This entry searches 15 crystals that contain sulfur for one with a minimum direct gap of 4.37 eV, within 0.10 eV. Each candidate is calculated in turn with DD-r2SCANH in VASP 6.6.1. All calculations start from structures that had already been relaxed with r2SCAN. Below is the mean atomic mass of each candidate, known beforehand.

```
candidate,structure,mean atomic mass (u)
Zn2BeSeS2,I-4m2,47
Mg2AlCuS4,I-42m,33
La4TeSO4,Cmmm,78
BeS,zinc blende,21
In2S3,I4_1md,65
SiS2,I-42d,31
Al2S3,I4_1md,30
BaSrCu2S2F2,P4mm,57
InS,Pnnm,73
CuSbS2,Pnma,62
AlAgSeS,I2_12_12_1,61
Bi4TeSO4,Cmmm,106
HfS2,Fd-3m,81
SnS2,I-42d,61
ZnBeS2,I-42d,35
```

Among crystals that contain sulfur, a higher mean atomic mass has mostly gone with a smaller minimum direct gap in earlier results. That is a useful guide for picking the next candidate.

1. The first candidate is Bi4TeSO4, and its minimum direct gap comes out as 1.89 eV.
2. That is below the target. Next comes In2S3, with a lower mean atomic mass of 65 u, and it gives 3.71 eV.
3. The last two results, joined by a straight line, suggest a mean atomic mass of about 50 u. Next is therefore Zn2BeSeS2, at 47 u, the nearest remaining candidate, giving 4.01 eV.
4. A straight line through the last two results puts the target at a mean atomic mass of about 25 u. Of the candidates left, BeS comes nearest, at 21 u, and gives 7.63 eV.
5. A linear estimate from the last two results points to a mean atomic mass of about 44 u. ZnBeS2, at 35 u, is the nearest of those left, and its result is 4.62 eV.

After five runs, the search ends without a match. The results so far and the rule that guided the search point to a mean atomic mass between 35 u and 47 u, but none of the untried candidates falls in that range. The closest result was that of ZnBeS2, at 4.62 eV.